The question is which of 10 crystals of space group Imm2 has a maximum zone-centre phonon frequency without LO shift of 691 cm⁻¹, within 20 cm⁻¹. The maximum zone-centre phonon frequency without LO shift is calculated with PET-OMat-S in UPET, one candidate at a time.

The table below lists the mean nearest-neighbour distance of every candidate, taken from earlier calculations.

```
candidate    mean nearest-neighbour distance (Å)
MnPtTe2                                     2.80
In2Se2S                                     2.52
Hf3VN4                                      2.19
Ti3WCN                                      2.06
GaIn4As2P3                                  2.56
TaNbMo2                                     2.76
Mn3FeNiPd3                                  2.62
AlGa4Sb5                                    2.69
Ga4InSb2As3                                 2.57
In2AuSb3                                    2.75
```

Earlier results for crystals of space group Imm2 show that those with a larger mean nearest-neighbour distance mostly have a lower maximum zone-centre phonon frequency without LO shift. The choice of candidate follows this rule. The calculation for GaIn4As2P3, taken first, yields 315 cm⁻¹. This result is too low, so a crystal with a smaller mean nearest-neighbour distance is taken next: Hf3VN4, with a mean nearest-neighbour distance of 2.19 Å. It gives 660 cm⁻¹. Since the result is too low, Ti3WCN is taken next, with its smaller mean nearest-neighbour distance of 2.06 Å. It gives 682 cm⁻¹. This crystal is therefore the one sought, found after three runs.